The minimum direct gap of Ba2ZrPbO6 (P4/mmm) should come to 3.275 eV, within 0.050 eV. I searched for the strain along [001] under uniaxial stress that does this, using PBE0@PBE in GPAW. I didn't relax the structures with the method used here. They had been relaxed with PBEsol beforehand. Keep in mind that the settings are limited to -3, -1.5, 0, +1.5 and +3 %.

The first run, at 0 %, gave 2.968 eV.

That was below the target, and one run can't show the direction. A second run at −1.5 % gave 3.189 eV.

The last step moved toward the target without reaching it. A run further along, at −3 %, gave 3.423 eV.

I could not reach 3.275 eV. The neighbouring settings −3 % and −1.5 % bracket it, but both results are outside the tolerance. −1.5 % is closest, with 3.189 eV. A straight line between them crosses the target near −2.1 %.